Our goal: tune the strain along [11-20] under uniaxial stress until the minimum direct gap of WSe2 (P6_3/mmc) comes to 2.547 eV, to within 0.010 eV. Each run is a PBE0 calculation done in PySCF. We took the structures as relaxed with PBE+D3(BJ) and did not relax them again. Keep in mind that runs are possible only at 0, +1, +2 and +3 %, and at no other setting.

We begin at 0 %, which gives 2.735 eV. Starting at the edge of the available settings gave a value above what we want. Nothing lies past that edge, so the search can only continue inward, with +2 %. That run gives 2.605 eV. The linear estimate from the last two runs is about +2.9 %. We take +3 %, the nearest setting we have, which gives 2.543 eV. Close enough, so no further runs are needed.

Here are all the runs described above, in the order they were made.

```
strain (%)  minimum direct gap (eV)
0                             2.735
2                             2.605
3                             2.543
```